## Screening crystals that contain lithium for a specified longitudinal speed of sound

Which of these 12 crystals that contain lithium reaches a longitudinal speed of sound of 3.777 km/s, within 0.100 km/s? Candidates are calculated singly with PW91 in SIESTA. Each candidate's mean atomic mass is available from the start:

| candidate | structure | mean atomic mass (u) |
|---|---|---|
| Li2ZrTi | Imma | 38.2 |
| Li4H3IO3 | P2_1/m | 18.7 |
| LiNbO3 | R3c | 29.6 |
| NaLiS | half-Heusler | 20.7 |
| Na3LiI4 | P-43m | 72.9 |
| Li2In | Cmcm | 42.9 |
| Li2InNi | F-43m | 46.8 |
| Li3P | Fm-3m | 12.9 |
| Li3As | Fm-3m | 23.9 |
| LiBiTe2 | R-3m | 117.8 |
| Li4Zr3Ti | I4mm | 43.7 |
| Na3LiBr4 | P-43m | 49.4 |

For crystals that contain lithium, earlier results show that those with a higher mean atomic mass mostly have a lower longitudinal speed of sound, so the choice follows mean atomic mass. The search begins with Na3LiI4, giving 2.075 km/s. The result is below the target, so we move to a lower mean atomic mass and take Li2In, at 42.9 u. Result: 3.803 km/s. This is the one looked for. It agrees with 3.777 km/s within the tolerance.